We seek a crystal with a mean nearest-neighbour distance of 2.2248 Å, within 0.0400 Å, among 14 crystals of space group P3m1. Each candidate is calculated in turn with WC, using SIESTA. The table below lists the candidates together with their mean atomic mass, which is already known.

| candidate | mean atomic mass (u) |
|---|---|
| Cd3HgSeS3 | 89.1 |
| Mn2Cd2Te3Se | 99.6 |
| InNi2AuSb | 110.2 |
| Ga3AsP2 | 57.7 |
| ScAlN2 | 25.0 |
| MnHgSeS | 91.6 |
| LiAlS2 | 24.5 |
| Ca3SiSe | 45.5 |
| GaBPN | 31.4 |
| TiNbCN | 41.7 |
| InNi2AgSb | 92.4 |
| InNi2CuSb | 83.5 |
| Mn2Zn2Te3Se | 87.8 |
| Al2Ga3InP6 | 47.0 |

In crystals of space group P3m1, the mean nearest-neighbour distance has mostly increased with the mean atomic mass in earlier results. The search relies on this tendency when choosing candidates.

1. First, Mn2Cd2Te3Se is examined. Its mean nearest-neighbour distance is 2.8554 Å.
2. Since the result is too high, a candidate with a lower mean atomic mass is chosen. TiNbCN has a mean atomic mass of 41.7 u and gives 2.1957 Å.

With this result the sought crystal is found. The search is complete.